### A wanted density for ZnSe (wurtzite): finding the right biaxial strain in the (0001) plane

Here it is shown how the biaxial strain in the (0001) plane can be found at which the density of ZnSe (wurtzite) equals 5.32 g/cm³ to within 0.01 g/cm³. Each run is a calculation with PET-OMat-S+D3(BJ) in UPET. Runs are restricted to a fixed set of settings, namely -0.75, 0, +0.75 and +1.5 %.

To begin with, a calculation is made at 0 %. It gives 5.28 g/cm³. So far the result is too low. It is known that stretching a crystal usually lowers its density. Accordingly, -0.75 % is tried next, and 5.34 g/cm³ is obtained. Settings -0.75 % and 0 % are neighbours, and their results enclose the target, 5.32 g/cm³. Neither of them is close enough, so the search ends without a match. The best result, 5.34 g/cm³, is given by -0.75 %. By linear interpolation, the target would be reached at about -0.50 %.